# The share of Y replaced by Sr that gives YN (rock salt) a chosen maximum gap near the Fermi level

This entry finds the share of Y replaced by Sr at which the maximum gap near the Fermi level of YN (rock salt) reaches 0.691 eV, within 0.009 eV. Calculations with r2SCAN in the unnamed plane-wave code supply each value. Only the settings 0, 3.7, 6.25 and 12.5 % are available for this search.

The first run, at 3.7 %, gives 0.664 eV.

The result lies below the target. A second run at 6.25 % shows the direction and gives 0.710 eV.

The search ends without a match. The results for 3.7 % and 6.25 %, two adjacent settings, enclose 0.691 eV but both miss the tolerance. Of the two, 6.25 % comes closest with 0.710 eV. Interpolating linearly between them gives an estimate of about 5.2 %.